For W2Mo2Se5S3 (P3m1), the question is which biaxial strain in the (0001) plane yields a band gap of 0.64 eV within 0.01 eV. Calculations with PBE, carried out in SIESTA, provide the answer. The structures used here had previously been relaxed with PBE+D3(BJ). It should be kept in mind that the calculations were restricted to -1.6, -0.8, 0, +0.8 and +1.6 %.

A first calculation at 0 % gives a value of 0.58 eV. As the result is too low and the direction of change is not yet known, a second calculation at +0.8 % follows, giving 0.45 eV. Since the value moved in the wrong direction, we turn to -0.8 %, on the opposite side, which gives 0.61 eV. The direction was correct, though the step was not large enough. At -1.6 %, further on, the value is 0.64 eV. This result, 0.64 eV at -1.6 %, is within the tolerance, so -1.6 % is the answer.